Runs with PET-OMAD-S in UPET 0.3.1 are to find the share of Zn replaced by Be at which the maximum zone-centre vibration frequency of ZnSe (zinc blende) is 590.35 cm⁻¹, within 20.00 cm⁻¹. Settings other than 0, 25, 50, 75 and 100 % cannot be run.

First run at 75 %: 553.02 cm⁻¹. The value is below target. One run does not show which way to go, so 100 % is tried next, giving 601.24 cm⁻¹. The target of 590.35 cm⁻¹ is met within tolerance, so the search stops here.